### Searching crystals that contain potassium for a wanted maximum zone-centre phonon frequency without LO shift

This entry searches 14 crystals that contain potassium for one with a maximum zone-centre phonon frequency without LO shift of 379.9 cm⁻¹, allowing 30.0 cm⁻¹. I calculate candidates in turn with AM05, using SIESTA. Earlier calculations provide the volume per atom for all candidates, listed here.

\begin{tabular}{lrr}
\hline
candidate & structure & volume per atom (Å³) \\
\hline
KHgAs & P6\_3mc & 32.91 \\
KF & rock salt & 19.27 \\
KBaI2Br & P4/mmm & 55.15 \\
KMgSb & P4/nmm & 31.86 \\
KCaIBr2 & Pmma & 38.50 \\
KMgScN2 & P-4m2 & 19.08 \\
KGeI2Br & P4/mmm & 37.91 \\
KMgAs & P4/nmm & 26.91 \\
K2TaSbO6 & Fm-3m & 12.83 \\
Rb3K3Cu2O2 & P-4m2 & 31.58 \\
K2SnO2 & Immm & 20.71 \\
Rb3K3Ag2O2 & P-4m2 & 32.44 \\
KLaBrN & R3m & 25.31 \\
KCaZrBiO6 & F-43m & 14.34 \\
\hline
\end{tabular}

Among crystals that contain potassium, the volume per atom and the maximum zone-centre phonon frequency without LO shift have mostly moved in opposite directions in earlier results: where the volume per atom is larger, the maximum zone-centre phonon frequency without LO shift is usually lower. The search uses this as a guide. I start with KMgSb, which gives 269.6 cm⁻¹. Since the value is too low, a smaller volume per atom is needed. KMgAs has 26.91 Å³ and gives 298.8 cm⁻¹. The last two results, on a straight line, call for a volume per atom near 13.16 Å³. K2TaSbO6 comes closest with 12.83 Å³ and gives 855.5 cm⁻¹. A linear estimate from the last two results gives a volume per atom of about 24.86 Å³. The closest remaining candidate is KLaBrN (25.31 Å³). Its result is 368.2 cm⁻¹. The target is met by KLaBrN, with 368.2 cm⁻¹, after four runs in all.